At what share of In replaced by Ga does the mean nearest-neighbour distance of InP (zinc blende) come to 2.3867 Å, within 0.0100 Å? To find out, we ran LAK calculations in VASP at several settings. The calculations can only be carried out at 0, 25, 50, 75 and 100 %, so the answer has to come from among these settings.

At 25 %, the first calculation yields 2.4835 Å. The value is too high, and one run cannot show which direction helps, so we add a run at 75 %, giving 2.4276 Å. Since the last run approached the target without reaching it, we move on to 100 % and obtain 2.3875 Å. That is close enough to the target of 2.3867 Å, and no further runs are needed.